Screening crystals with the antifluorite structure for a target Debye temperature

Which of 10 crystals with the antifluorite structure has a Debye temperature of 182.17 K, within 10.00 K? To answer this, the Debye temperature of one candidate after another is calculated with PET-OMAD-S in UPET. For all candidates, the mean atomic mass is known in advance, as shown below.

| candidate | mean atomic mass (u) |
|---|---|
| Li2S | 15.3 |
| Ru2P | 77.7 |
| Ga2Pt | 111.5 |
| K2Se | 52.4 |
| Ir2P | 138.5 |
| K2S | 36.8 |
| Na2O | 20.7 |
| Rb2S | 67.7 |
| In2Pd | 112.0 |
| Na2S | 26.0 |

In earlier results for crystals with the antifluorite structure, candidates with a higher mean atomic mass have mostly had a lower Debye temperature. This is used here to narrow the choice.

We begin with Na2O, for which the calculation gives 479.45 K.

As the result exceeds the target, we turn to a crystal with a higher mean atomic mass, namely In2Pd (112.0 u), which yields 184.81 K.

Its result matches the target of 182.17 K within the tolerance, so the search stops after two runs with this crystal.